## The volume per atom of crystals that contain phosphorus and a search for a target value

This part looks for a crystal among 13 crystals that contain phosphorus whose volume per atom is 18.2 Å³, with a tolerance of 0.5 Å³. Candidates are calculated one after the other with r2SCAN, using VASP 6.6.1.

The table below lists the known mean atomic mass for each of the candidates.

```
candidate	structure	mean atomic mass (u)
Ga2BAsP2	I-4m2	47.9
Al4GaP5	R3m	33.3
Ga2In2Sb3P	Amm2	95.7
AlIn2P3	P3m1	58.3
AlInAsP	Pm	61.9
Zn2InPN4	I-4	41.6
Hg2GeSnAs2P2	C2	100.5
SiP2C	P1	25.5
Nb3AsP2	C2	69.3
Cd2P3I	C2/c	74.1
PtP2	C2/c	85.7
RbWP2F	P4/mmm	70.1
Ga4InSb4P	I-4	91.2
```

Previous results for crystals that contain phosphorus indicate that the volume per atom is mostly larger where the mean atomic mass is higher. This relation guided the search.

The first calculation is for Zn2InPN4 and gives 11.6 Å³.

This is too low, so the next candidate has a higher mean atomic mass: RbWP2F, with 70.1 u. It gives 20.1 Å³.

A straight line through the two latest results points to a mean atomic mass near 63.7 u. The remaining candidate closest to this is AlInAsP (61.9 u). The calculation yields 24.2 Å³.

With AlInAsP, the value moved away from the target instead of closer, which shows that the mean atomic mass does not decide everything. The search therefore continues. Since the result is above the target, a crystal with a lower mean atomic mass is chosen next. This is Ga2BAsP2, whose mean atomic mass is 47.9 u, and it gives 17.9 Å³.

This is within the tolerance of the target, so this crystal is the one that was looked for.